Searching crystals of space group C2/m for a given Young's modulus

Which of these 15 crystals of space group C2/m reaches a Young's modulus of 159 GPa, within 7 GPa? We find out by running MACE-MPA-0+D3(BJ) in MACE 0.3.16 on one candidate after another.

The table lists the formation energy of each candidate, as known from earlier calculations.

| candidate | formation energy (eV/atom) |
|---|---|
| Zn2AlGaIn2O8 | −2.021 |
| Bi2Sb2Te3Se3 | −0.284 |
| Sr2ZrHfO6 | −3.568 |
| Sb4Te3S3 | −0.204 |
| Ga2S5 | −0.454 |
| Zr3Se4S2 | −1.453 |
| LiBiCl4 | −1.464 |
| Y2Sc3N5 | −1.968 |
| Bi2Sb2Te5S | −0.217 |
| ZrHf4S10 | −1.689 |
| Na5Br2Cl3 | −1.954 |
| Zr2Hf3S10 | −1.675 |
| Ce3HfO8 | −3.667 |
| ScAlCu2O4 | −2.320 |
| AlGaSe3 | −0.684 |

For crystals of space group C2/m, earlier results suggest a simple rule: a higher formation energy mostly means a lower Young's modulus. We follow it here.

Starting with AlGaSe3, we get 69 GPa. Below the target, so we choose ZrHf4S10, whose formation energy of −1.689 eV/atom is lower, and obtain 64 GPa. The result for ZrHf4S10 moved away from the target, against the rule of thumb, so the formation energy is not all that counts. We carry on with the search. Since the result is below the target, we pick ScAlCu2O4, with a lower formation energy of −2.320 eV/atom. Result: 156 GPa. That matches 159 GPa within the tolerance, so this crystal is our answer.